We look among 15 crystals that contain aluminium for one whose band gap equals 0.939 eV to within 0.100 eV. Each candidate in turn receives a PBEsol calculation in VASP.

Previous calculations provide the formation energy of all candidates, and the following table summarizes them.

```
candidate      structure  formation energy (eV/atom)
TiAlCuRh            P4mm                     -0.5630
AlCuBrN              R3m                      0.0026
Al5Co               P2/m                     -0.1346
Y2ScAlN4            Cmmm                     -1.5513
LaYAl2O6              R3                     -3.1915
Al4Te3              R-3m                     -0.1165
Al4GaN5              R3m                     -1.3194
ScAlAs2           P4/mmm                     -0.7390
AlCuO2            Pna2_1                     -1.9468
Y2Sc2AlN5             Cm                     -1.6949
Al3S4              Fd-3m                     -0.9688
Sc4AlGaIn4N10         Pm                     -0.8679
Al2Ga2InP5         I-4m2                     -0.4154
MnAl2Si         P6_3/mmc                     -0.3372
Al5InP6             Pmm2                     -0.5060
```

The choice of the next candidate follows a trend seen in earlier results for crystals that contain aluminium: a higher formation energy mostly comes with a smaller band gap. We begin with LaYAl2O6, which gives 3.972 eV. The value lies above the target. We therefore choose Al3S4, with a higher formation energy of -0.9688 eV/atom, and obtain 0.000 eV. From a linear estimate through the last two points, the target requires a formation energy near -1.4943 eV/atom. The nearest remaining candidate is Y2ScAlN4, at -1.5513 eV/atom, which gives 0.303 eV. The value lies below the target. We therefore choose AlCuO2, with a lower formation energy of -1.9468 eV/atom, and obtain 0.593 eV. This search does not reach its target of 0.939 eV. After four runs, the results and the guiding rule confine the formation energy of the wanted crystal to values between -3.1915 eV/atom and -1.9468 eV/atom, a range that no untried candidate occupies. The value nearest to it is 0.593 eV, obtained for AlCuO2.